# Tuning the in-plane stress of Mn3Pt2W3 (P-6m2) by biaxial strain in the (11-20) plane

At what biaxial strain in the (11-20) plane is the in-plane stress of Mn3Pt2W3 (P-6m2) equal to −7.300 GPa, within 1.000 GPa? PBEsol calculations in VASP give the answer. Calculations can be done at -3, -1.5, +1.5 and +3 % and at no other setting.

The first run, at +1.5 %, gives 7.005 GPa. The current value is too high. It is known that more stretching needs more tensile stress. This points to −3 %, and the run there gives −14.073 GPa. The last two results, joined by a straight line, hit the target at about −1.6 %. A run at −1.5 %, the nearest setting, gives −7.245 GPa. This meets the target of −7.300 GPa within the tolerance, and the search ends after three runs.